Using CP2K 2026.2 with PBE, we change the strain along [0001] under uniaxial stress for ZrSi3O8 (P3) until its band gap lies within 0.01 eV of 5.15 eV. Geometries come from an earlier relaxation with r2SCAN. Calculations are limited to the settings -0.8, 0, +0.8 and +1.6 %.

A first calculation at 0 % yields 5.10 eV.

Since one run cannot tell which way raises the value, the next run is at −0.8 %, giving 5.15 eV.

That meets the target 5.15 eV within the tolerance. Search complete after two runs.